Calculations with PBE+D3(BJ), carried out in VASP 6.6.1, are used to find the pressure at which MgSn5O6 (P4mm) has a density of 5.670 g/cm³, to within 0.050 g/cm³. At settings other than 0, 2, 4, 6 and 8 GPa, no runs could be done.

The search begins at 8 GPa, where the result is 6.662 g/cm³. It is known that pressure raises the density. With the current value too high, the search therefore moves to 6 GPa, where the result is 6.486 g/cm³.

Since the result moved toward the target without reaching it, the next run is made further on, at 4 GPa. It yields 6.285 g/cm³. Drawing a straight line through the two most recent results gives an estimate of about -2.1 GPa. At the nearest available setting, 0 GPa, the value is 5.698 g/cm³. Since this value satisfies the tolerance, the search terminates after four runs.